The biaxial strain in the (001) plane at which TaGa3 (I4/mmm) has a density of 10.11 g/cm³ (tolerance 0.02 g/cm³) is determined from a series of PBEsol calculations with GPAW. Calculations are available only at -1, 0, +1 and +2 %.

Starting at 0 %, the value obtained is 10.41 g/cm³. The result is too high. The next setting, +2 %, was taken on the side indicated by the fact that stretching a crystal usually lowers its density. It gave 10.11 g/cm³. This meets the target within the tolerance. No further runs were made.